# Finding the biaxial strain in the (0001) plane that gives GaBPN (P3m1) a chosen density

Calculations with PET-OMat-S in UPET determine the biaxial strain in the (0001) plane that brings the density of GaBPN (P3m1) to 4.466 g/cm³ within 0.020 g/cm³. The available settings are limited to -3.6, -2.4, -1.2 and 0 %.

At 0 %: 4.325 g/cm³. Current value: too low. Because stretching a crystal usually lowers its density, the search moves to −2.4 % and obtains 4.520 g/cm³. By a straight line through the last two runs, the target lies at about −1.7 %. Run at −1.2 %, the nearest available: 4.422 g/cm³. The available settings cannot reach 4.466 g/cm³ within tolerance. It falls between the results for the neighbours −2.4 % and −1.2 %, of which −1.2 % is nearer at 4.422 g/cm³. Linear interpolation suggests a setting of about −1.7 %.